Calculations with PBE in VASP were used to find the share of O replaced by S at which LiO (P6_3/mmc) attains a lattice parameter a of 3.65 Å, within 0.04 Å. The settings available for the runs are limited to 0, 25, 50, 75 and 100 %.

The calculation at 0 %, the first of the series, gave 3.16 Å. Since the first run, at the outermost setting, gave too low a value, only one direction was left open. Accordingly, 50 % was examined next, and 3.67 Å was obtained. This lies within the tolerance, and the search was ended after two runs. Interpolation between the runs places exactly 3.65 Å at about 48.0 %.